**Finding the biaxial strain in the (100) plane that gives Ni4B3 (C2/c) the wanted density**

Which biaxial strain in the (100) plane gives Ni4B3 (C2/c) a density of 7.42 g/cm³, within 0.03 g/cm³? Calculations with PET-OMAD-S in UPET settle this. Only -3, -1.5, 0, +1.5 and +3 % are available as settings for the runs.

The first run, at 0 %, gives 7.68 g/cm³.

The current value is too high. Physics tells us that stretching a crystal usually lowers its density. On that basis we pick +3 % next and get 7.40 g/cm³.

That is close enough to the target of 7.42 g/cm³, and the search ends.